## Finding the pressure that sets the lattice parameter b of TaVO5 (P2_1/m)

Worked exercise: using PET-OMat-S in UPET 0.3.1, determine the pressure for which the lattice parameter b of TaVO5 (P2_1/m) equals 3.7341 Å to within 0.0020 Å. Runs are available at 0, 1.5, 3, 4.5 and 6 GPa only, so the answer must be sought among these settings.

Starting at 0 GPa, the result is 3.7731 Å. It is known that pressure usually shortens the lattice parameters. With the present result too high, that points us towards 1.5 GPa, and the calculation there gives 3.7629 Å. A linear estimate from the last two runs puts the target at roughly 5.7 GPa. The nearest setting we can use is 6 GPa, and there the result is 3.7344 Å. That result is close enough to the target of 3.7341 Å, and the search ends after three runs.

The table that follows lists each run in turn, in the order in which it was made.

```
pressure (GPa)   b (Å)
0               3.7731
1.5             3.7629
6               3.7344
```